For Al2Au (antifluorite), the pressure giving a mean nearest-neighbour distance of 2.5705 Å, to within 0.0050 Å, was sought through a series of calculations with r2SCAN in GPAW. Only the settings 0, 5, 10 and 20 GPa were open to calculation.

A first calculation at 0 GPa yielded 2.6071 Å. It was known that pressure usually brings the atoms closer together. As the value was too high, 10 GPa was chosen next, and it gave 2.5453 Å. From the last two runs, a linear estimate placed the target at roughly 5.9 GPa. The nearest setting available was 5 GPa, which gave 2.5736 Å. The target of 2.5705 Å was thereby met within the tolerance, and the search ended after three runs.